Films that contain beryllium screened for a target ionisation energy

This search covers 11 films that contain beryllium. The goal is an ionisation energy of 6.26 eV, within 0.05 eV. Candidates are calculated one at a time with PBEsol in VASP.

We start from known values. The table shows the mean nearest-neighbour distance of each candidate, taken from earlier calculations.

| candidate | crystal structure | film | mean nearest-neighbour distance (Å) |
|---|---|---|---|
| Be4CdSe5(100) | I-4m2 | 3.7 Å | 2.17 |
| BeCd4Te3Se2(010) | Cm | 4.3 Å | 2.49 |
| Be4CdSe2S3(11-20) | R3m | 3.6 Å | 2.08 |
| BeTe(110) | zinc blende | 9.9 Å | 2.39 |
| Zn2BeSeS2(11-20) | P3m1 | 3.7 Å | 2.15 |
| BeO(11-20) | wurtzite | 6.7 Å | 1.58 |
| BeSiAs2(110) | I-42d | 3.8 Å | 2.23 |
| Be3Te2Se(110) | – | 12 Å, Se at the surface | 2.32 |
| LiBeBO3(010) | P-1 | 7.9 Å | 1.49 |
| ZnBe3O4(110) | Amm2 | 3.9 Å | 1.58 |
| BeSe(110) | zinc blende | 9.1 Å | 2.18 |

Among films that contain beryllium, a larger mean nearest-neighbour distance mostly goes with a lower ionisation energy. This is known from earlier results. It guides the choice of candidates. The first candidate is BeSiAs2(110). Its ionisation energy comes out as 5.58 eV. Too low. We move to a smaller mean nearest-neighbour distance and choose Be4CdSe2S3(11-20) (2.08 Å). The result is 6.46 eV. By a straight line through the last two results, we need a mean nearest-neighbour distance of about 2.11 Å. Zn2BeSeS2(11-20) has 2.15 Å, the nearest value left. Its result is 6.24 eV. This crystal meets the tolerance. The search ends after three runs.